For ZnAg2SiO4 (Pc), we look for the share of O replaced by S at which the mean nearest-neighbour distance comes to 2.2536 Å, within 0.0200 Å. Each run is a calculation with PBEsol in VASP. Calculations are available only at the following settings: 0, 25, 62.5, 87.5 and 100 %.

At 62.5 %, the first calculation gives 2.0122 Å.

Too low, then. One result alone does not show the direction, so the next run is at 87.5 %. The result is 2.1497 Å.

The direction was right, but the step was too small. A run further on, at 100 %, gives 2.2469 Å.

This is within the tolerance of the target, so the search ends here.